The question is at which thickness of a hydrogen-capped film with (010) faces the ionisation energy of Si3Sn (Fmm2) reaches 4.381 eV, within 0.030 eV. We answer it with r2SCAN calculations in the unnamed plane-wave code. We can only run the calculation at a fixed set of settings, namely 4.8, 9.6, 14.5 and 19.3 Å.

Our first setting is 9.6 Å, and it gives 4.642 eV.

That's too high, but one run doesn't tell us which way to go, so we try 19.3 Å next. It gives 4.401 eV. So the result falls within the tolerance, and the search is finished after two runs.